Sought: the biaxial strain in the plane normal to [001] that gives CsSnI3 (cubic perovskite) a shortest interatomic distance of 3.004 Å ± 0.001 Å. Method: LDA. Program: the unnamed code. Calculations are available only at 0, +0.6, +1.2, +1.8 and +2.4 %.

Starting at 0 %, the value obtained is 3.015 Å.
Run 1 was placed at a boundary setting and returned a value above the target. All remaining candidates lie on one side of it. The next run, at +1.2 %, returned 3.008 Å.
A straight line through the last two runs reaches the target at about +1.89 %. The nearest available setting is +1.8 %, which gives 3.004 Å.
The run at +1.8 % gives 3.004 Å, which is within tolerance. The search is complete.